Picking a crystal by its minimum optical phonon frequency from crystals of the CdI2 type

Our task is to find, among 10 crystals of the CdI2 type, a crystal whose minimum optical phonon frequency is 233 cm⁻¹, within 5 cm⁻¹. We use PBE in VASP and calculate one candidate after another. From earlier calculations we already know the mean nearest-neighbour distance of each candidate. Here they are:

| candidate | mean nearest-neighbour distance (Å) |
|---|---|
| V2B | 2.10 |
| Ni2Rh | 2.53 |
| CaSi2 | 2.61 |
| Na2F | 2.40 |
| Cu2Pt | 2.59 |
| LiAg2 | 2.78 |
| Ta2B | 2.26 |
| LiAu2 | 2.70 |
| Ag2F | 2.50 |
| LiCu2 | 2.59 |

Earlier results for crystals of the CdI2 type show that those with a larger mean nearest-neighbour distance mostly have a lower minimum optical phonon frequency. We use this to guide our choice.

Our first candidate, Ag2F, gives 77 cm⁻¹. The value is below the target. We move to a smaller mean nearest-neighbour distance and pick V2B, with 2.10 Å, which gives 232 cm⁻¹. We have found our crystal, so the search is finished.